This search determines the biaxial strain in the (110) plane that brings the Fermi velocity of ZnCu (CsCl type) to 12.953 ×10⁵ m/s (tolerance 0.020 ×10⁵ m/s). Each run is a revTPSS calculation in VASP 6.6.1. All calculations used structures relaxed beforehand with r2SCAN. Runs are available only at -3.6, -2.4, -1.2 and 0 %.

A first calculation at −2.4 % yields 13.083 ×10⁵ m/s. The value exceeds the target. With a single point the direction is unknown, so the next run is at −3.6 %, giving 13.215 ×10⁵ m/s. A straight line through the last two runs reaches the target at about −1.2 %. The nearest available setting, −1.2 %, gives 12.963 ×10⁵ m/s. The value falls inside the tolerance, and the search ends here.

The runs described above are summarized below in chronological order.

```
strain (%)  mean Fermi velocity (×10⁵ m/s)
−2.4                                13.083
−3.6                                13.215
−1.2                                12.963
```